The aim was to find the biaxial strain in the (001) plane at which the strain normal to the plane of RuGe (P2_13) reached 0.7 % within 0.2 %. This was determined from MACE-MPA-0+D3(BJ) calculations in MACE 0.3.16. The grid of settings comprised -1.5, -0.75, +0.75 and +1.5 % only.

The first run, at −1.5 %, gave 1.8 %.

Because a crystal that is stretched in a plane usually gets thinner across it, and the result up to that point was too high, −0.75 % was chosen next. It gave 0.8 %. The result met the target of 0.7 % within the tolerance, so no further runs were made.